**Screening sheets that contain silicon for a target ionisation energy**

Worked exercise: from a list of 9 sheets that contain silicon, identify one with an ionisation energy of 4.87 eV, give or take 0.07 eV. The calculations use PBE+D3(BJ) in GPAW 26.7.0 and are done one by one. From earlier calculations, the mean nearest-neighbour distance of each candidate is already known, as listed below.

\begin{tabular}{lrr}
\hline
candidate & form & mean nearest-neighbour distance (Å) \\
\hline
SiP2 & single layer & 2.26 \\
SiGe5P6 & 2 layers & 2.34 \\
SiGeP2 & 2 layers & 2.31 \\
Nb4SiTe4 & single layer & 2.68 \\
SiSn3S8 & single layer & 2.44 \\
CrSiTe3 & single layer & 2.52 \\
Si2CO2 & single layer & 1.73 \\
Cr2SiGeTe6 & single layer & 2.56 \\
SiGe2P3 & single layer & 2.32 \\
\hline
\end{tabular}

For sheets that contain silicon, earlier results indicate that the ionisation energy is mostly lower where the mean nearest-neighbour distance is larger. We let this steer the search.

1. We begin with SiGe5P6, and its ionisation energy is found to be 4.98 eV.
2. Since the value is too high, we choose SiSn3S8, with a larger mean nearest-neighbour distance of 2.44 Å, and obtain 6.58 eV.
3. Against expectation, SiSn3S8 moves us away from the target, so the mean nearest-neighbour distance alone cannot guide the choice. We go on. Since the value is too high, we choose Nb4SiTe4, with a larger mean nearest-neighbour distance of 2.68 Å, and obtain 4.78 eV.
4. A linear estimate from the last two results points to a mean nearest-neighbour distance of roughly 2.67 Å. Among those not yet tried, Cr2SiGeTe6 lies nearest with 2.56 Å, and we obtain 4.83 eV.

This crystal is therefore the one we wanted, found after four runs.